Which of 10 crystals of space group I-4m2 that contain oxygen has a band gap of 2.36 eV, to within 0.06 eV? The band gap is calculated for one candidate at a time, with PBEsol in GPAW. Earlier calculations give the mean nearest-neighbour distance of each candidate, as listed in the table below.

```
candidate  mean nearest-neighbour distance (Å)
LuYP2O8                                  1.675
LaYV2O8                                  1.822
HfTi2GeO8                                1.833
BaSrAg4O4                                2.145
LaV2InO8                                 1.813
TiGeO4                                   1.906
MgZn2O3                                  1.972
HfSi2SnO8                                1.721
LuYV2O8                                  1.800
Zn2SnO3                                  2.034
```

In earlier results for crystals of space group I-4m2 that contain oxygen, crystals with a larger mean nearest-neighbour distance have usually had a smaller band gap. The search makes use of this trend.

1. For Zn2SnO3, the first candidate, the calculated band gap is 0.00 eV.
2. Too low. A smaller mean nearest-neighbour distance should help, so LaV2InO8 is next, with a mean nearest-neighbour distance of 1.813 Å. It gives 2.34 eV.

That matches the target of 2.36 eV within the tolerance, and the search is complete after two runs.